Runs with EAM in LAMMPS are used to find the biaxial strain in the (001) plane at which W4Mo3 (Fmm2) reaches a density of 15.439 g/cm³. A deviation of up to 0.010 g/cm³ is accepted. Calculations are available only at -1.5, -1, -0.5 and 0 %.

The search starts at 0 %. The result is 15.354 g/cm³. A result that is too low calls for a change of setting. The change is chosen because stretching a crystal usually lowers its density. -1 % is taken next. It yields 15.538 g/cm³. A linear estimate from the last two runs puts the target near -0.46 %. The closest setting that can be used is -0.5 %. The run there gives 15.445 g/cm³. This value is close enough to the target. The search is complete.